I looked for the pressure at which the minimum direct gap of LiC (Immm) hits 4.349 eV (tolerance 0.006 eV), using TASK in GPAW. Relaxation was done separately, with r2SCAN. Runs are only available at 0, 2, 4 and 8 GPa.

At 8 GPa the result is 4.136 eV. The value from the first run, at the edge of the available settings, is too low. That leaves one direction only, and 2 GPa gives 4.350 eV. That is close enough, so the search stops after two runs. Interpolated, the exact value 4.349 eV falls at about 2.03 GPa.